### How to tune the density of BN (zinc blende) through the strain along [111] under uniaxial stress

For BN (zinc blende), we want to find the strain along [111] under uniaxial stress at which the density comes to 3.48 g/cm³, within 0.01 g/cm³. We answer this with calculations using PBEsol in GPAW. It helps to know from the start that runs are possible only at -3, -1.5, 0, +1.5 and +3 % and at no setting in between.

We begin at 0 %. This first run gives 3.52 g/cm³. The value so far is too high. We know that stretching a crystal usually lowers its density, so the next setting should lie on the side this points to. We try +3 %, which gives 3.43 g/cm³.

A linear estimate from the last two runs puts the target at about +1.3 %. The nearest setting we can use is +1.5 %, which gives 3.48 g/cm³. That result lies within the tolerance, and we can stop here. The search took three runs.